We sought the biaxial strain in the (010) plane at which the band gap of GeSnTeSe (Pmn2_1) reaches 0.950 eV, within 0.030 eV, using PBE0 calculations in PySCF. The geometries come from an earlier relaxation with rev-vdW-DF2. Only the settings -1.5, 0, +1.5 and +3 % can be computed.

At 0 %, the first calculation gave 1.183 eV.

Since one run alone gives no direction and the value was too high, a second run followed at +1.5 %. It yielded 1.461 eV.

The last two runs define a straight line that meets the target at roughly -1.3 %. The nearest setting we could use was -1.5 %, and it gave 0.953 eV.

This meets the tolerance. In total, the search required three runs.